Calculations with EAM in LAMMPS 22 Jul 2025 are used to find, among 13 crystals that contain nickel, a crystal whose Young's modulus equals 160 GPa to within 2 GPa. Only one candidate is calculated at a time. For each candidate, the mean nearest-neighbour distance has been obtained in earlier calculations. These values are collected in the table below.

```
candidate            mean nearest-neighbour distance (Å)
Ta3Ni4 (R-3)                                       2.482
FeCoNiPd (P2/m)                                    2.583
Ni2Au (I4/mmm)                                     2.524
Fe2Co3Ni6Pt (Pm)                                   2.477
FeNiCuPd (Pmm2)                                    2.554
CoNiCuPd (Pmm2)                                    2.542
Fe2Ni2Pd3Pt (Amm2)                                 2.603
FeCo2Ni (R-3m)                                     2.505
Fe3Co3Ni3Pd2Pt (Pm)                                2.522
NiAgPt2 (R-3m)                                     2.593
Fe3Ni4Pd2Pt3 (Pmm2)                                2.537
Ni3Pd (R-3m)                                       2.510
FeNi2Cu (R3m)                                      2.502
```

The choice of the next candidate was guided by earlier results for crystals that contain nickel, according to which the Young's modulus mostly falls as the mean nearest-neighbour distance rises.

1. Starting with Ta3Ni4, a value of 191 GPa is obtained.
2. Since the value is too high, the search moves to a larger mean nearest-neighbour distance. For Fe3Ni4Pd2Pt3, with 2.537 Å, 146 GPa is obtained.
3. A straight line through the last two results places the target at a mean nearest-neighbour distance of about 2.520 Å. Of the remaining candidates, Fe3Co3Ni3Pd2Pt (2.522 Å) comes closest and gives 138 GPa.
4. For Fe3Co3Ni3Pd2Pt, the deviation from the target increased rather than decreased, indicating that the mean nearest-neighbour distance does not fully account for the result. The search proceeds nonetheless. Since the value is too low, the search moves to a smaller mean nearest-neighbour distance. For FeCo2Ni, with 2.505 Å, 154 GPa is obtained.
5. From a linear estimate, a mean nearest-neighbour distance of about 2.499 Å is expected to give the target. The calculation is therefore performed for FeNi2Cu (2.502 Å), the closest remaining candidate, giving 159 GPa.

This crystal is thus the one sought, and no further candidates were calculated. In total, five runs were made.